The biaxial strain in the (001) plane at which Al3Pt5 (Pbam) reaches a target mean nearest-neighbour distance

For Al3Pt5 (Pbam), we search for the biaxial strain in the (001) plane that gives a mean nearest-neighbour distance of 2.538 Å within 0.003 Å. The calculations use PBEsol in VASP 6.6.1. The available settings are -2.4, -1.2, 0, +1.2 and +2.4 %, and no others.

We start at 0 % and obtain 2.575 Å. The value so far is too high. Since stretching a crystal usually moves its atoms apart, the next run moves to -1.2 %, which gives 2.559 Å. A linear estimate from the last two runs places the target near -2.8 %. We run at -2.4 %, the closest setting available, and obtain 2.538 Å. With this value inside the tolerance, no further run is needed.